Finding the right pressure for the density of AlInO3 (P6_3/mmc)

Our aim was to tune the pressure until the density of AlInO3 (P6_3/mmc) came within 0.007 g/cm³ of 5.699 g/cm³. All runs were done in UPET with PET-OMat-S. Our choice was restricted to the settings we could actually run, which were 0, 1.5, 3 and 4.5 GPa.

We started at 4.5 GPa and got 5.739 g/cm³.
So far the value is too high. We know that pressure raises the density, so the next step was 3 GPa, which gave 5.696 g/cm³.
That lies within the tolerance of the target, so no more runs are needed.
Interpolated from our runs, the setting for exactly 5.699 g/cm³ is about 3.10 GPa.